# Reaching a set volume per atom in Nb3VO8 (P2/m) by adjusting the biaxial strain in the (001) plane

This section searches for the biaxial strain in the (001) plane at which Nb3VO8 (P2/m) has a volume per atom of 11.45 Å³, within 0.03 Å³. The runs use PBE in VASP. At present, the runs are limited to -4.5, -3, -1.5 and 0 %.

The search opens with a run at -3 %, which gives 11.31 Å³. The value so far is too low. Since stretching a crystal usually gives it more volume, the next run uses -1.5 %, which gives 11.47 Å³. This is within the tolerance, so the search ends here.